Goal: a Young's modulus of 27.32 GPa (tolerance 1.00 GPa) among 15 crystals that contain bromine. Method: SevenNet-l3i5 in SevenNet, one candidate per run. I start from the volume per atom of the candidates, which earlier calculations have already determined. The values are listed below.

| candidate | structure | volume per atom (Å³) |
|---|---|---|
| CsK3Br4 | Im-3m | 36.0 |
| Bi4AsBrO4 | C2/m | 20.3 |
| KBrO4 | I4_1/a | 17.6 |
| CoHgAsBr | P3m1 | 23.7 |
| Li5Br4Cl | I4/mmm | 20.3 |
| LiCuBr2 | P4/mmm | 19.9 |
| Rb6Br5Cl | C2/m | 36.3 |
| LiPbBr3 | cubic perovskite | 41.9 |
| Na2BrCl | P4/mmm | 25.4 |
| Cu2BrN | P-4m2 | 16.9 |
| MoTeBr | F-43m | 26.1 |
| Rb2KTi3P3Br6 | P-62m | 30.2 |
| Cs4NbTlBr12 | R-3m | 41.2 |
| CuBr | wurtzite | 23.1 |
| RbPbBr3 | cubic perovskite | 42.9 |

Among crystals that contain bromine, earlier results indicate that a larger volume per atom usually comes with a lower Young's modulus. This tells me which candidate to try. I began with Cs4NbTlBr12, whose Young's modulus I calculated as 8.32 GPa. To bring the value up, I picked MoTeBr, with a smaller volume per atom (26.1 Å³), and got 41.96 GPa. A straight line through the last two results puts the target at a volume per atom of about 32.7 Å³. Of the remaining candidates, Rb2KTi3P3Br6 comes nearest (30.2 Å³), and it gave 26.72 GPa. This crystal is the one I was looking for.